# Finding the thickness of a film with (110) faces at which BaTe (rock salt) reaches a target surface energy

At which thickness of a film with (110) faces the surface energy of BaTe (rock salt) comes to 0.545 J/m², within 0.005 J/m², is settled here by calculations with PBEsol in VASP 6.6.1. Within this work, runs are possible at 4.9, 9.8, 14.7 and 19.7 Å and at no other settings.

With 4.9 Å as the first setting, the result is 0.466 J/m².
Because the opening run already used the outermost setting and came out too low, the search could move in one direction only. The next run used 14.7 Å, with the result 0.555 J/m².
With the target bracketed by the runs at 4.9 Å and 14.7 Å, the setting 9.8 Å in between is chosen next. The result is 0.542 J/m².
Here the tolerance is met, and the search stops after three runs in total.